We seek the pressure at which the maximum atomic spin moment of CuCrO2 (C2/m) reaches 2.45 μB within 0.01 μB, using calculations with RPBE in SIESTA. Before the calculations, each structure was relaxed with PBEsol. Runs exist for 0, 5, 10 and 20 GPa and for no other setting.

We start at 0 GPa, which gives 2.70 μB. The first run used an extreme setting and gave a value above the target, so only settings on one side remain. The next is 5 GPa, which gives 2.64 μB.

A straight line through the last two runs reaches the target at about 20.8 GPa. The nearest available setting, 20 GPa, gives 2.45 μB. This lies within tolerance, so the search stops after three runs.

The following table collects all runs from the preceding description, in the order in which they were made.

| pressure (GPa) | max. spin moment of an atom (μB) |
|---|---|
| 0 | 2.70 |
| 5 | 2.64 |
| 20 | 2.45 |